A maximum gap near the Fermi level of 2.907 eV, to within 0.100 eV, is wanted from among 15 point defects in crystals that contain niobium. The maximum gap near the Fermi level is worked out in VASP with PBE, one crystal at a time. Values of change in volume per atom for the candidates come from earlier calculations and are given below.

```
candidate	crystal structure	defect	change in volume (%)
ScNbO4	Pmc2_1	Ta-doped, cell of 24 atoms	0.027
KNbSe2	P6_3/mmc	As-doped, −2% biaxial strain in the (0001) plane, cell of 32 atoms	0.209
Li2NbBiO6	R-3	8.33% P	20.364
LiNbWO6	R3	Na-doped, cell of 36 atoms	2.712
Mg2NbAlO6	R3	25% Au	4.171
K2NbSbO6	Fm-3m	Sn-doped, cell of 40 atoms	1.191
NaLiNb2O6	R3	Mg-doped, cell of 40 atoms	-2.014
KNbSO2	P4mm	Ba-doped, cell of 30 atoms	-0.076
GdNbO4	C2/c	12.5% N	0.533
K2TaNbO6	P4mm	W-doped, cell of 40 atoms	-1.739
LaYNb2O8	C2	H-doped, cell of 24 atoms	-1.132
NaLiTaNbO6	R3	Zn-doped, cell of 40 atoms	-1.688
TaNbO5	Pm	P-doped, cell of 28 atoms	1.987
LuNbSi2O8	I-4m2	Ge-doped, cell of 48 atoms	0.958
Y2TaNbO8	C2	Al-doped, cell of 24 atoms	-1.281
```

Among point defects in crystals that contain niobium, a larger change in volume per atom has mostly gone with a smaller maximum gap near the Fermi level in earlier results. The search uses this as a guide, within point defects in crystals that contain niobium.

1. W-doped K2TaNbO6 is calculated first and gives 1.596 eV.
2. That is too low, so next comes a crystal with a smaller change in volume per atom: Mg-doped NaLiNb2O6, at −2.014 %. It gives 2.886 eV.

This crystal is the one sought. The search is complete after two runs.